Among 9 crystals that contain germanium, a crystal with an effective hole mass of 0.44 mₑ, within 0.08 mₑ, is sought. Each candidate is calculated in turn with LDA using VASP 6.6.1. The table lists the band gap of the candidates, as obtained in earlier calculations.

```
candidate           band gap (eV)
Ca2GeO4 (I4/mmm)             3.39
HfSiGeSnO8 (P-1)             2.32
HfSi2GeN4O2 (P1)             3.54
ZrGe2SnO6 (R3m)              2.28
SiGeSn2O8 (Cmm2)             1.70
SiGe (zinc blende)           0.44
HfSi4GeN8 (Pm)               2.88
ZnBeGe2As2P2 (C2)            0.68
ZnGe2SnO7 (C2)               2.07
```

Among crystals that contain germanium, those with a larger band gap have mostly had a larger effective hole mass in earlier results, and the search uses this as a guide. Candidate 1 is SiGeSn2O8, and the result is 1.43 mₑ. With the result too high, the search turns to a smaller band gap. SiGe, with 0.44 eV, gives 0.15 mₑ. Drawing a straight line through the two latest results gives a band gap of roughly 0.73 eV. Among the candidates left, ZnBeGe2As2P2 (0.68 eV) is closest and gives 0.18 mₑ. Outcome of the screening: no match. Expected range of band gap, from the results and the search rule: 0.68 eV to 1.70 eV. Untried candidates in that range: none. Closest computed value: 0.18 mₑ, for ZnBeGe2As2P2.